To find the biaxial strain in the (001) plane at which Ni3Sn4 (C2/m) has a density of 8.891 g/cm³ (within 0.007 g/cm³), calculations were run with PBEsol using VASP. The data set contains runs for -0.5, 0, +0.5 and +1 %, and for no other settings.

The first setting tried is 0 %, and the result is 8.838 g/cm³. So far the value is too low. It is known that stretching a crystal usually lowers its density. This points to −0.5 % as the next setting, and the run there gives 8.888 g/cm³. This meets the target of 8.891 g/cm³ within the tolerance. The search took two runs in total.